What pressure brings the Drude plasma energy of NiS (NiAs type) to 4.52 eV? We accept anything within 0.01 eV and find it with r2SCAN calculations in the unnamed code. The settings we can run are 0, 5, 10 and 15 GPa, and those are the only ones available to us.

We begin at 10 GPa, which gives 4.60 eV. The value is above the target, and one point doesn't show us the direction. A second run at 0 GPa gives 4.47 eV. A straight line through the two most recent points crosses the target at about 3.8 GPa. Running at the nearest setting, 5 GPa, gives 4.53 eV. That falls within the tolerance, so we are done.

Here are all the runs described above, in the order they were made.

| pressure (GPa) | Drude plasma energy (eV) |
|---|---|
| 10 | 4.60 |
| 0 | 4.47 |
| 5 | 4.53 |